### Setting the band gap of Ge3SnSe4 (Pm) by means of strain along [010] under uniaxial stress

The target is a band gap of 0.47 eV for Ge3SnSe4 (Pm), with a tolerance of 0.01 eV. The setting varied is the strain along [010] under uniaxial stress. Each run uses rev-vdW-DF2 in Quantum ESPRESSO 7.5. Calculations are available only at -3.6, -2.4, -1.2 and 0 %.

The starting point is −1.2 %. There the value is 0.56 eV.

The target is lower than this. To learn which way to go, a second run is made at −2.4 %. It yields 0.53 eV.

The value moved toward the target but did not reach it. A run further on, at −3.6 %, gives 0.47 eV.

This is within the tolerance. The search ends here.